## Finding the biaxial strain in the (110) plane that gives BaMn2As2 (I4/mmm) the wanted maximum atomic spin moment

Calculations with VASP at the PBEsol level are employed to determine the biaxial strain in the (110) plane at which the maximum atomic spin moment of BaMn2As2 (I4/mmm) equals 3.225 μB within 0.005 μB. Because runs can be performed only at 0, +1, +2 and +3 %, the discussion that follows is confined to these settings.

The opening run is made at +3 % and returns 3.288 μB. A value that is too high at the very end of the range leaves only the settings on one side to be tried, and the search accordingly moved to +2 %, where the result was 3.257 μB. A linear estimate based on the two latest runs gives roughly +1.0 %, and the calculation at the closest available setting, +1 %, returns 3.224 μB. This value is within the tolerance of the target, so no further runs were needed, and the search was complete after three runs.